The question considered here is at which biaxial strain in the (100) plane the band gap of ZrHf3Se8 (C2/m) reaches 0.595 eV, to within 0.020 eV. It is answered by calculations with r2SCAN+rVV10 in VASP 6.6.1. Before these calculations, the structures were relaxed with a different method, r2SCAN+D3(BJ). Only the settings -2, -1, 0, +1 and +2 % are accessible to calculation.

The search begins at −2 %, where the value obtained is 0.427 eV.

The search began at a setting at the edge of the range, where the value proved too low. This leaves settings on a single side, of which −1 % comes next. Its result is 0.584 eV. This result agrees with the target of 0.595 eV within the tolerance, and the search ends after two runs.